The aim was to find the strain along [0001] under uniaxial stress at which the uniaxial stress of Co6WMo (P-6m2) came to −6.16 GPa, within 0.90 GPa. The runs used PET-OMat-S in UPET. Only a fixed set of settings was available for the simulations: -2, -1, +1 and +2 %.

A first calculation at −2 % yielded −8.54 GPa. With the current value too low, the search drew on a basic fact: more stretching needs more tensile stress. Following it, the next run was made at −1 % and gave −4.15 GPa. The search ended without a match. Between −2 % and −1 %, adjacent in the list of settings, the result passed through −6.16 GPa, but neither run was close enough. The nearer result belonged to −1 %, at −4.15 GPa. Drawing a straight line between the two suggested the target would be reached at roughly −1.5 %.